We search for the pressure that brings the band gap of CdZnS2 (P-4m2) to 2.49 eV. The tolerance is 0.01 eV. All runs use G0W0@PBE in VASP 6.6.1. Before these calculations, the structures had been relaxed with PBEsol. Calculations can be done for 0, 0.5, 1 and 2 GPa and for no other setting.

A run at 0 GPa comes first. It gives 2.39 eV.

The first run at an extreme setting gave a value that was too low. This leaves settings on one side only. We therefore try 1 GPa. The result is 2.44 eV.

The last two runs, joined by a straight line, hit the target near 2.00 GPa. The closest available setting is 2 GPa, which gives 2.49 eV.

This falls within the tolerance of the target value, 2.49 eV. The search ends after three runs.